We want to find the pressure at which GaInSeS (P3m1) has a density of 4.83 g/cm³, give or take 0.02 g/cm³. The runs use PET-OMat-S+D3(BJ) in UPET. The settings available for a run are 0, 1, 2, 3 and 4 GPa, and nothing in between.

To begin, we calculate at 3 GPa. The result is 5.22 g/cm³.
The result so far is too high. Since pressure raises the density, the next run moves to 1 GPa, which gives 4.98 g/cm³.
Going by a straight line through the two latest results, the target should be at roughly -0.3 GPa. So we take 0 GPa, the nearest available, and obtain 4.84 g/cm³.
Since the value is within the tolerance, the workflow stops at this point.